The aim of this search is to identify, among 14 crystals of space group P-4m2, one whose lattice parameter c equals 5.47 Å to within 0.05 Å. Each candidate was calculated individually with VASP at the optB86b-vdW level.

The candidates and their known mean atomic mass are as follows.

<table>
<tr><th>candidate</th><th>mean atomic mass (u)</th></tr>
<tr><td>SiGe2C</td><td>46.34</td></tr>
<tr><td>CdGeP2</td><td>61.75</td></tr>
<tr><td>MgGeP2</td><td>39.72</td></tr>
<tr><td>GaInSb2</td><td>107.02</td></tr>
<tr><td>GaAgTe2</td><td>108.20</td></tr>
<tr><td>Al2AsP</td><td>39.96</td></tr>
<tr><td>SiGe2Pb</td><td>95.14</td></tr>
<tr><td>ZrHfO4</td><td>55.62</td></tr>
<tr><td>B2AsN</td><td>27.64</td></tr>
<tr><td>GaInBi2</td><td>150.63</td></tr>
<tr><td>ZnGeP2</td><td>49.99</td></tr>
<tr><td>ZrGeO4</td><td>37.98</td></tr>
<tr><td>ZrTiO4</td><td>33.85</td></tr>
<tr><td>GaAgSe2</td><td>83.88</td></tr>
</table>

Among crystals of space group P-4m2, a higher mean atomic mass has in earlier results mostly gone with a larger lattice parameter c. The selection of candidates was guided accordingly.

1. Starting with SiGe2C, the calculated lattice parameter c is 5.17 Å.
2. This is too low, so a crystal with a higher mean atomic mass was chosen next: CdGeP2, with a mean atomic mass of 61.75 u. It gives 5.95 Å.
3. The last two results, connected by a straight line, point to a mean atomic mass of around 52.27 u. Of those remaining, ZnGeP2 lies nearest at 49.99 u and yields 5.50 Å.

This crystal is therefore the one sought, and the search ends here.